The question is at which share of N replaced by P the transverse speed of sound of AlN (wurtzite) reaches 5.6 km/s, within 0.1 km/s, and PBEsol calculations in VASP are used to find it. Keep in mind that the available settings are limited to 0, 16.7, 66.7, 83.3 and 100 %.

Starting at 83.3 %, the calculation yields 4.4 km/s. This falls short of the target, but one point alone does not tell the direction, so the next run is at 66.7 %. It gives 4.6 km/s. The last step went the right way but not far enough, so the next run is further on at 16.7 %, giving 5.6 km/s. That is within the tolerance of the target, so the search stops here.